We want to know at which pressure the maximum atomic spin moment of Zn2CrTe3 (Imm2) comes to 4.07 μB, allowing a deviation of 0.01 μB. Calculations with PBEsol in CP2K 2026.2 give the answer. Before these calculations, the structures had been relaxed with another method, PBE. Keep in mind that the settings are fixed in advance. Only 0, 1.5, 3 and 6 GPa can be used.

The first run, at 0 GPa, gives 4.18 μB. The first run used a setting at one end of the range, and its value came out too high. Only settings on one side remain, so the next run uses 1.5 GPa. It gives 4.15 μB. From the last two runs, a linear estimate gives about 5.5 GPa. The run at 6 GPa, the nearest setting available, yields 4.07 μB. With this result close enough to 4.07 μB, the search ends after three runs.